This search seeks the biaxial strain in the (001) plane for which Mo5Si3 (I4/mcm) has a density of 8.212 g/cm³, with a tolerance of 0.007 g/cm³. Each run is a MACE-MPA-0 calculation performed in MACE. Within this study, a crystal can be evaluated at -0.5, 0, +0.5 and +1 % only.

A first calculation is made at +1 % and returns 8.112 g/cm³.
So far the value is too low. It is known that stretching a crystal usually lowers its density. The search therefore moves to +0.5 %, and the result is 8.160 g/cm³.
A straight line through the last two results reaches the target at about -0.04 %. The nearest available setting, 0 %, gives 8.208 g/cm³.
With this result inside the tolerance, the search is complete after three runs.